Tuning the density of LuYIr6B4 (P6/mmm) by share of B replaced by C

Search for the share of B replaced by C that brings the density of LuYIr6B4 (P6/mmm) to 15.519 g/cm³, within 0.030 g/cm³. The values are calculated with PBE in GPAW. The calculations can be done at 0, 25, 50, 75 and 100 % and at no other setting.

At 75 %, the first run gives 15.357 g/cm³. A second run is needed to find the direction, since the value is too low. At 50 % it gives 15.259 g/cm³. The step went the wrong way. At 100 %, on the opposite side, the value is 15.510 g/cm³. The result is close enough to the target 15.519 g/cm³. No further run is needed.